The question here is at which pressure the volume per atom of HfN (rock salt) reaches 11.37 Å³, within 0.01 Å³. We answer it with PBE calculations in CP2K. The settings we can run are 0, 1.5, 3 and 4.5 GPa, and those are the only ones available to us.

A first run at 0 GPa gives 11.56 Å³. Here the physics tells us where to go: pressure lowers the volume per atom. Our value is too high, so we step to 3 GPa and get 11.43 Å³.

The linear estimate from the last two runs is about 4.4 GPa. We take 4.5 GPa, the nearest setting we have, which gives 11.37 Å³. That is within the tolerance of the target, so the search ends here.